This section describes how I searched 14 zinc-doped crystals for a maximum gap near the Fermi level of 4.5 eV (within 0.2 eV), computing the maximum gap near the Fermi level for each candidate in turn with r2SCAN in the unnamed code.

Each candidate's change in volume per atom was already available from earlier calculations. I list them here.

| candidate | crystal structure | defect | change in volume (%) |
|---|---|---|---|
| CdCuAgSiSe4 | I-4 | Zn-doped, cell of 32 atoms | −1.33 |
| Ga3In2Sb5 | C2 | Zn-doped, cell of 30 atoms | −0.40 |
| AlGaIn2P4 | Cm | Zn-doped, −2% biaxial strain in the (001) plane, cell of 32 atoms | 0.18 |
| SiN2 | Pa-3 | Zn-doped, cell of 48 atoms | 1.40 |
| ScGaCu2O4 | P-3m1 | Zn-doped, cell of 32 atoms | 0.86 |
| MgAl2O4 | Imma | Zn-doped, cell of 28 atoms | 1.77 |
| Ga2HgS4 | I-4 | Zn-doped, cell of 35 atoms | −1.77 |
| GaAlN2 | P3m1 | Zn-doped, cell of 32 atoms | 0.25 |
| In7As6P | R3 | Zn-doped, cell of 28 atoms | −1.81 |
| HfSiO4 | I4_1/amd | Zn-doped, cell of 48 atoms | 1.52 |
| TiAl2O5 | Cmcm | Zn-doped, cell of 48 atoms | 1.25 |
| Sc2Ge2Te4Se | Cm | Zn-doped, cell of 36 atoms | 0.32 |
| LiAlO2 | P4_12_12 | Zn-doped, cell of 32 atoms | 3.13 |
| CdP2 | Pna2_1 | Zn-doped, cell of 24 atoms | −2.08 |

In earlier results for zinc-doped crystals, the ones whose change in volume per atom is larger mostly have a maximum gap near the Fermi level that is larger. This trend, which I apply only within zinc-doped crystals, guided the choice. For the first candidate, Zn-doped GaAlN2, the calculation gives 3.0 eV. Since the result falls short of the target, the next candidate has a larger change in volume per atom. I took Zn-doped HfSiO4 (1.52 %) and obtained 5.6 eV. A linear estimate from the last two points gives a change in volume per atom of about 0.98 %, so I chose Zn-doped ScGaCu2O4, whose change in volume per atom of 0.86 % is the nearest among the remaining candidates. This gives 1.7 eV. Linearly, the last two results suggest a change in volume per atom of roughly 1.33 %. The nearest remaining candidate, Zn-doped SiN2 (1.40 %), gives 4.6 eV. The calculation for Zn-doped SiN2 gives 4.6 eV, which meets the target of 4.5 eV.